The task is to find which of 12 crystals of space group P-6m2 has a density of 9.608 g/cm³, within 0.300 g/cm³. Single-candidate runs with GFN1-xTB in tblite 0.8.0 are used. Known mean atomic mass of the candidates:

| candidate | mean atomic mass (u) |
|---|---|
| SiC7 | 14 |
| SnC11 | 21 |
| GeC7 | 20 |
| NiRu11 | 98 |
| GeC | 42 |
| W3MoS8 | 75 |
| Ti9Nb | 52 |
| WMoSe2S2 | 84 |
| W2Se3S | 106 |
| SiGe | 50 |
| AlB7As8 | 44 |
| GeSn | 96 |

The selection uses a trend seen in earlier results for crystals of space group P-6m2: a higher mean atomic mass mostly comes with a higher density.

First, SiGe is calculated, giving 3.607 g/cm³. Below target, so the next choice is W2Se3S, with a higher mean atomic mass of 106 u. It yields 9.613 g/cm³. With a deviation from 9.608 g/cm³ inside the tolerance, this crystal is the one sought.